The goal here is to find the thickness of a film with (11-20) faces at which MgZn2O3 (P3m1) has a band gap of 1.800 eV, within 0.020 eV. We answer this with PBE+D3(BJ), using CP2K 2026.2. For the structure relaxation, PBE was used, which is not the method behind the values shown here. The runs can only be made at the following settings: 4.9, 6.5, 8.2 and 9.8 Å.

The first run, at 9.8 Å, gives 1.540 eV. The first run used a setting at one end of the range, and its value came out too low. Only settings on one side remain, so the next run uses 8.2 Å. It gives 1.615 eV. That step was in the right direction, but short of the target. A run further on, at 4.9 Å, gives 1.889 eV. One result at 4.9 Å and one at 8.2 Å enclose the target. The next step is 6.5 Å, between them, with a result of 1.789 eV. Since this is close enough to 1.800 eV, the search is complete.